## Minimum direct gap across crystals of three elements: a targeted search

Aim: to find which of 16 crystals of three elements has a minimum direct gap of 3.99 eV, within 0.10 eV. The minimum direct gap is calculated with r2SCAN in GPAW, one candidate at a time.

The table below lists the formation energy of each candidate, taken from earlier calculations.

| candidate | structure | formation energy (eV/atom) |
|---|---|---|
| Si6GeC5 | P31m | -0.03 |
| Sr2SO5 | C2/m | -2.46 |
| NaSbO3 | R-3 | -1.82 |
| TiRuO3 | R-3 | -2.11 |
| Tl2SeBr6 | Fm-3m | -0.68 |
| Mg3ZnS4 | P4/mmm | -1.44 |
| CsPbF3 | R3c | -2.70 |
| LuAlO3 | P6_3/mmc | -3.52 |
| Sn2SO5 | C2/m | -1.39 |
| Si14GeSn | P-4m2 | 0.04 |
| Zn3SeS2 | P6_3mc | -0.94 |
| Ag3AsSe3 | R3c | -0.13 |
| K3SbS4 | I-43m | -1.09 |
| SiGeSn2 | P-4m2 | 0.09 |
| Hf2N2O | C2/m | -2.40 |
| KBaI3 | P4/mbm | -1.97 |

Earlier work on crystals of three elements shows that a higher formation energy is mostly found together with a smaller minimum direct gap, and this is used to direct the search.

The search starts with K3SbS4, which gives 2.74 eV. The result falls short of the target. The next candidate therefore has a lower formation energy: TiRuO3 (-2.11 eV/atom), which gives 0.72 eV. Deviation from the rule for TiRuO3: result further from target. The formation energy is not all that counts. Search continued. Since the value lies below the target, LuAlO3 is chosen for its lower formation energy of -3.52 eV/atom. Its result is 4.56 eV. Above target. Next: Sr2SO5, higher formation energy (-2.46 eV/atom). Result: 3.56 eV. Joining the two latest results by a straight line places the target near a formation energy of -2.92 eV/atom. CsPbF3, with -2.70 eV/atom, is the nearest remaining candidate and yields 3.96 eV. The crystal sought has thus been found, and the search is complete.